Calculations with PBEsol in SIESTA 5.4.2 are used to determine the strain along [001] under uniaxial stress at which ReWMo2O12 (I4mm) attains a mean nearest-neighbour distance of 1.8205 Å, to within 0.0007 Å. Runs are possible at no settings other than -1.2, 0, +1.2 and +2.4 %, so the question can be answered only to within the spacing of this set.

We begin at 0 %, where the calculation gives 1.8247 Å. The value is above the target, and a single run leaves open which way to go. A further run is therefore made at +1.2 %, with the result 1.8202 Å. The value is within the tolerance, so the search stops at this point.